The question is which of 9 germanium-doped crystals has a substitution energy of 4.394 eV, within 0.040 eV. The substitution energy is calculated with SevenNet-0 in SevenNet, one candidate at a time.

Based on earlier calculations, the candidates have the following distance to the site's neighbours:

```
candidate	crystal structure	defect	mean distance to neighbours (Å)
In2SnTe	I-42d	Ge-doped, cell of 32 atoms	2.673
TaNbAl2O8	Cm	Ge-doped, cell of 36 atoms	1.928
AlIn3B2Sb6	C222	Ge-doped, cell of 24 atoms	2.152
AlGaAg2Se4	I-4	Ge-doped, cell of 32 atoms	2.492
Al4InSb5	R3m	Ge-doped, cell of 30 atoms	2.510
VZn2BAs4	I-4	Ge-doped, cell of 32 atoms	2.476
Al3AsP2	Cm	Ge-doped, cell of 24 atoms	2.451
LaCu2Si2	I4/mmm	Ge-doped, cell of 25 atoms	2.520
Al3CoAg2	P3m1	Ge-doped, cell of 24 atoms	2.382
```

To pick the next candidate, it helps that earlier results for germanium-doped crystals show the substitution energy mostly falling as the distance to the site's neighbours rises: a larger distance to the site's neighbours tends to mean a lower substitution energy.

The first candidate is Ge-doped In2SnTe, and its substitution energy comes out as 0.011 eV. That is too low, so a crystal with a smaller distance to the site's neighbours comes next: Ge-doped TaNbAl2O8, whose distance to the site's neighbours is 1.928 Å. It gives 4.397 eV. This crystal matches 4.394 eV within tolerance, which ends the search.